**Exercise: screening films that contain carbon for a target density of states near the Fermi level**

The task is to find, among 12 films that contain carbon, a crystal with a density of states near the Fermi level of 0.350 states/eV per atom, within 0.040 states/eV per atom. The density of states near the Fermi level is computed for one candidate after another, using PBEsol in VASP 6.6.1.

Earlier calculations provide one number per candidate, the mean nearest-neighbour distance. The table shows them.

| candidate | crystal structure | film | mean nearest-neighbour distance (Å) |
|---|---|---|---|
| GdC2(110) | I4/mmm | 10.4 Å | 1.6883 |
| SiC(10-10) | NiAs type | 9.9 Å | 1.9898 |
| Ti2V2CN(100) | C2/m | 3.4 Å | 1.9540 |
| Co2C(100) | Pnnm | 6.4 Å | 1.8547 |
| HfC(001) | – | 12 Å, Hf at the surface | 2.2580 |
| TaNbC2(11-20) | P-6m2 | 3.7 Å | 2.0852 |
| HfNbCN(11-20) | P3m1 | 4.6 Å | 2.0580 |
| VC(001) | rock salt | 22.6 Å | 2.0260 |
| Zr2CN(11-20) | R-3m | 8.2 Å | 2.2035 |
| TiVCN(110) | P4/mmm | 6.2 Å | 2.0177 |
| Co10B3C2(101) | – | 8 Å, C at the surface | 1.9933 |
| Nb2VCN2(110) | I4/mmm | 8.6 Å | 2.0821 |

Earlier results give us a guide for films that contain carbon. In them, the mean nearest-neighbour distance and the density of states near the Fermi level mostly move in opposite directions. So a larger mean nearest-neighbour distance points to a lower density of states near the Fermi level. We start with HfNbCN(11-20). The calculation gives 0.753 states/eV per atom. We are above the target. We therefore move to a larger mean nearest-neighbour distance. The candidate HfC(001) has 2.2580 Å and gives 0.148 states/eV per atom. The linear estimate gives a mean nearest-neighbour distance of 2.1912 Å. The best match left is Zr2CN(11-20), at 2.2035 Å. The calculation gives 0.265 states/eV per atom. The last result lies below the target. We pick TaNbC2(11-20), since its mean nearest-neighbour distance of 2.0852 Å is smaller. Its result is 0.308 states/eV per atom. That value is too low. A smaller mean nearest-neighbour distance should help, so we try Nb2VCN2(110) (2.0821 Å). The result is 0.599 states/eV per atom. Consider the range that the search rule and the earlier results allow. The wanted mean nearest-neighbour distance lies between 2.0821 Å and 2.0852 Å. We check the untried candidates against this range. None of them falls inside it. The best result remains 0.308 states/eV per atom, obtained for TaNbC2(11-20).